In this section I look for the pressure that brings the band gap of HC4NCl (P-1) to 2.25 eV, within 0.01 eV, with calculations done in VASP 6.6.1 at the HSE06+D3 level. Only the settings 0, 2, 4 and 6 GPa were available for the runs.

At 0 GPa, the first calculation gives 2.37 eV.
Run one used an end setting and came out too high. That leaves settings on one side only. Next is 4 GPa, which gives 2.25 eV.
This meets the target of 2.25 eV within the tolerance, which brought the search to an end.